**Determination of the share of Se replaced by S at which InCuSe2 (I-42d) attains a given Debye temperature**

The Debye temperature of InCuSe2 (I-42d) is to be brought to 271 K, with a tolerance of 3 K, by varying the share of Se replaced by S. All values are obtained from PBEsol calculations in the unnamed code. The settings at which a calculation may be performed are restricted to 0, 25, 50, 75 and 100 %.

The first run, at 100 %, gives 286 K. A result that is too high was obtained at the extreme setting used first. Hence only the settings on the remaining side need be considered. With 75 %, the value 269 K is found. The result agrees with the target within the tolerance, so the search is stopped after two runs.